## Locating the biaxial strain in the (0001) plane at which GaIn2As3 (P3m1) attains a target density

We determine the biaxial strain in the (0001) plane at which the density of GaIn2As3 (P3m1) reaches 5.404 g/cm³ to within 0.020 g/cm³, using r2SCAN+D4 calculations in the unnamed plane-wave code. The search is restricted to the discrete settings 0, +1.5, +3 and +4.5 %.

At +3 %, the first run returns 5.285 g/cm³.

The result to date is too low. It is established that stretching a crystal usually lowers its density, so the search continues with +1.5 %, for which a value of 5.400 g/cm³ is obtained.

The target is reproduced within the tolerance, and the search terminates at this point.